The hunt through crystals that contain oxygen for a given maximum zone-centre phonon frequency without LO shift

Among 12 crystals that contain oxygen, we look for one whose maximum zone-centre phonon frequency without LO shift is 1428 cm⁻¹, give or take 30 cm⁻¹, using MACE-MPA-0 in MACE to calculate one candidate after another.

The table shows the mean nearest-neighbour distance for every candidate, taken from earlier calculations.

```
candidate           mean nearest-neighbour distance (Å)
Li4VCO6 (C2)                                      1.677
Sr2TiPbO6 (Amm2)                                  2.078
LaZnPO (R-3m)                                     2.431
Ni2PtTeO6 (R3)                                    2.071
Li2PbO2 (C2/c)                                    1.950
SnO2 (P4_2/mnm)                                   2.086
La2MgGeO6 (P4/mmm)                                2.057
CuSnO2 (I4mm)                                     2.116
LiAgSO4 (P6_3)                                    1.718
Li2ZnGeO4 (C2/m)                                  1.991
ReW2O9 (P-3m1)                                    1.907
Ge2PNO (Cc)                                       1.927
```

Within crystals that contain oxygen, earlier results link a larger mean nearest-neighbour distance to a lower maximum zone-centre phonon frequency without LO shift in most cases. That link steers the choice.

First up is La2MgGeO6, which gives 705 cm⁻¹. Since the result is too low, the search turns to Li4VCO6, whose mean nearest-neighbour distance is smaller at 1.677 Å. Its result is 1426 cm⁻¹. This crystal meets the target, and the search stops here.